At which strain along [001] under uniaxial stress does the volume per atom of Ba2MgWO6 (Fm-3m) come to 13.708 Å³? We accept results within 0.010 Å³. The calculations use MACE-MPA-0 in MACE. Only the following settings are possible for the runs: -4.5, -3, -1.5 and 0 %.

The first run is at 0 %. It gives 13.926 Å³. It is known that stretching a crystal usually gives it more volume. The current value is too high, so the next setting was −3 %. This run gave 13.779 Å³. We draw a straight line through the last two results. It meets the target at about −4.4 %. So we run at −4.5 %, the closest available setting, and get 13.711 Å³. The target of 13.708 Å³ is met at −4.5 %, with 13.711 Å³. In total we made three runs.